### The band gap of crystals of space group R3m and the search for a prescribed value

One of 8 crystals of space group R3m with a band gap of 0.28 eV, within a tolerance of 0.07 eV, is sought. The candidates are calculated in turn with SOGGA, using VASP. Earlier calculations provide the mean nearest-neighbour distance for every candidate. These values are collected in the following table.

| candidate | mean nearest-neighbour distance (Å) |
|---|---|
| Zn3BeSeS3 | 2.21 |
| MgZn3SeS3 | 2.35 |
| Zn3HgSeS3 | 2.36 |
| SiC | 1.88 |
| MgHg2PbTe4 | 2.83 |
| Zn3CdSeS3 | 2.36 |
| ZnHg2PbTe4 | 2.78 |
| Mg2Zn3TeSe4 | 2.49 |

The selection makes use of the observation, from earlier results for crystals of space group R3m, that a larger mean nearest-neighbour distance is mostly accompanied by a smaller band gap. The first candidate is Zn3HgSeS3, for which a band gap of 1.02 eV is obtained. The value is too high. The next candidate is therefore ZnHg2PbTe4, whose mean nearest-neighbour distance is larger, at 2.78 Å, and for which 0.30 eV is obtained. The result lies within the tolerance of the target, so this is the crystal that was looked for, and the search is concluded after two runs.